Which of the crystals of four elements has the wanted maximum zone-centre phonon frequency without LO shift?

Among 10 crystals of four elements, we look for one with a maximum zone-centre phonon frequency without LO shift of 687.52 cm⁻¹, within 20.00 cm⁻¹. The maximum zone-centre phonon frequency without LO shift is calculated with PET-OMat-S using UPET 0.3.1, for one candidate after another. Earlier calculations already give the mean nearest-neighbour distance of each candidate, as listed in the table below.

```
candidate,mean nearest-neighbour distance (Å)
Sr2CrFeSe6 (Fm-3m),2.67
GaSbAsN (I2_12_12_1),2.22
Cs2MnNiI6 (P-3m1),3.07
TiW2CN2 (P-6m2),2.17
BaHfTi2O6 (P4/mmm),2.09
Ta2NbBiO10 (Pm),1.94
Mg3Cd4Te6Se (Cm),2.78
Hf3Ti2CrN6 (Pm),2.15
Cd2Fe3Ni3C2 (P4mm),2.08
HfTi2RuO8 (P422),1.96
```

In earlier results for crystals of four elements, the mean nearest-neighbour distance and the maximum zone-centre phonon frequency without LO shift have mostly moved in opposite directions, so that a larger mean nearest-neighbour distance usually means a lower maximum zone-centre phonon frequency without LO shift. We follow this pattern when choosing the next candidate. We begin with BaHfTi2O6. Its maximum zone-centre phonon frequency without LO shift comes out as 819.53 cm⁻¹. This is too high, so a crystal with a larger mean nearest-neighbour distance comes next: GaSbAsN, with 2.22 Å. It gives 595.38 cm⁻¹. Joining the last two results with a straight line points to a mean nearest-neighbour distance near 2.17 Å. The closest remaining candidate is TiW2CN2, at 2.17 Å, which yields 683.28 cm⁻¹. This crystal therefore meets the target, and the search stops after three runs.